The search covers 10 crystals that contain cadmium and looks for a bulk modulus of 47 GPa within 4 GPa. Each candidate is calculated in turn with MACE-MPA-0 in MACE 0.3.16. The following mean nearest-neighbour distances come from earlier calculations on the candidates.

| candidate | structure | mean nearest-neighbour distance (Å) |
|---|---|---|
| Zn2CdCoO4 | Pm | 2.02 |
| Zn3CdSe2S2 | Cmm2 | 2.43 |
| ZnBe10CdO12 | P1 | 1.68 |
| Mg2Zn5CdO8 | P1 | 2.00 |
| Mn2CdReGe2 | Cccm | 2.58 |
| Cd3PbTe4 | Pm-3m | 3.13 |
| Li2CdSi2Sn | R3m | 2.63 |
| Mg2ZnCd3O6 | C2/m | 2.22 |
| CdSnAsP | R3m | 2.55 |
| NaGa2Cd | Heusler | 3.04 |

Within crystals that contain cadmium, candidates with a larger mean nearest-neighbour distance have mostly shown a lower bulk modulus in earlier results, which directs the selection.

First, Mg2ZnCd3O6 is calculated. Its bulk modulus is 137 GPa.

To lower the result, NaGa2Cd is tried, with a larger mean nearest-neighbour distance of 3.04 Å. It gives 33 GPa.

To raise the result, Li2CdSi2Sn is tried, with a smaller mean nearest-neighbour distance of 2.63 Å. It gives 46 GPa.

This crystal is the one sought, and the search ends.